## Search among crystals that contain hafnium for a target bulk modulus

Which of 10 crystals that contain hafnium reaches a bulk modulus of 262.7 GPa? A deviation of up to 5.0 GPa is accepted. The candidates are calculated one after the other, using PET-OMAD-S in UPET 0.3.1.

The formation energy of each candidate is known from earlier calculations. The values are listed below.

| candidate | structure | formation energy (eV/atom) |
|---|---|---|
| HfPt3Si4 | Pm | -0.6293 |
| ZrHf3N4 | Pm-3m | -1.9459 |
| Zr4HfCN4 | Imm2 | -1.7937 |
| ZrHf2B6 | R-3m | -1.0595 |
| ZrHf2Si3N8 | P1 | -1.2654 |
| HfNb3B8 | P6/mmm | -0.8593 |
| Hf2W2PbS6 | P4/mmm | -0.7235 |
| Hf3NbN4 | R-3m | -1.7475 |
| ZrHfTi2N4 | Cmmm | -1.9112 |
| Hf3TiC2N2 | P4mm | -1.4829 |

Earlier results cover crystals that contain hafnium. Within this group, the bulk modulus is mostly lower when the formation energy is higher. This trend guides the next choice.

The first calculation is for Hf3TiC2N2. The result is 244.0 GPa.

The last result is too low. A crystal with a lower formation energy is next. This is Zr4HfCN4, with a formation energy of -1.7937 eV/atom. It gives 233.5 GPa.

The step to Zr4HfCN4 went the wrong way. The formation energy is therefore not the only factor. Since the value is too low, ZrHf3N4 follows. Its formation energy of -1.9459 eV/atom is lower. The calculation gives 263.1 GPa.

ZrHf3N4 gives 263.1 GPa. This is close enough to 262.7 GPa. In total, three runs were made.